## Tuning the minimum direct gap of La2TiO5 (Pnma) by biaxial strain in the (010) plane

We search for the biaxial strain in the (010) plane that brings the minimum direct gap of La2TiO5 (Pnma) to 4.054 eV within 0.004 eV, using r2SCAN in VASP. Runs are available at -2, -1, 0, +1 and +2 % and at no other setting.

We start at 0 % and obtain 4.002 eV.

This is too low, and one run does not show which way to go, so we try +1 % next. It gives 3.982 eV.

The linear estimate from the last two runs points to about -2.6 %, so we run at -2 %, the closest available setting. It yields 4.052 eV.

At -2 %, we obtain 4.052 eV, within the tolerance of the target, after three runs.